We have 9 crystals that contain zinc and want one whose volume per atom is 22.04 Å³, plus or minus 0.40 Å³. One candidate at a time, we calculate it with PBE in VASP. We start with the mean atomic mass, which is known for all of them.

| candidate | structure | mean atomic mass (u) |
|---|---|---|
| HfZn2SnO6 | Cm | 52 |
| ZnCuSn2O4 | P4mm | 54 |
| Zn2CdSnO4 | P4mm | 53 |
| Mg2ZnCdO4 | Cm | 36 |
| LuZnNi | Pnma | 100 |
| MgZn2CdSe4 | Pm | 73 |
| Sr2ZnN2 | I4/mmm | 54 |
| ZnO | P4_2/mmc | 41 |
| SrZn2Co4 | I4/mcm | 65 |

We can lean on what is known for crystals that contain zinc. There, those with a higher mean atomic mass have mostly shown a larger volume per atom, and this guides the choice.

So we try ZnO first, and the volume per atom is 12.48 Å³.

We're under the target, so the next candidate should have a higher mean atomic mass. MgZn2CdSe4 has 73 u, and it comes out at 25.86 Å³.

A linear estimate from the last two results points to a mean atomic mass of roughly 64 u. So we take SrZn2Co4, whose mean atomic mass is 65 u, and get 15.77 Å³.

We've now done three runs, and it's worth stepping back. The pattern in the results, together with the search rule, points to a mean atomic mass between 65 u and 73 u. When we check the candidates we haven't run yet, none of them has a value there. So we stop here without a match, and the closest result remains 25.86 Å³ for MgZn2CdSe4.